We calculate the static permittivity of 10 crystals of space group Pm-3m that contain fluorine one by one with PBE in Quantum ESPRESSO 7.5 until one reaches 8.2 within 0.4. For each candidate, the minimum direct gap is already known from earlier calculations:

```
candidate  minimum direct gap (eV)
Mg3PbF8                      4.989
Mg3CdF8                      4.777
Sr3CdF8                      4.862
Ba3CaF8                      6.107
BaSr3F8                      6.668
Sr3PbF8                      5.741
Ca3CdF8                      5.091
Ca3PbF8                      5.674
Zn3CdF8                      3.148
Sr3CaF8                      6.752
```

Earlier results for crystals of space group Pm-3m that contain fluorine show that those with a larger minimum direct gap mostly have a lower static permittivity. This guides the choice of candidates.

We begin with Mg3PbF8, which gives 30.1. Since the result is too high, the next candidate has a larger minimum direct gap. We choose BaSr3F8 (6.668 eV) and obtain 8.3. This crystal is the one the search looks for, so it ends here.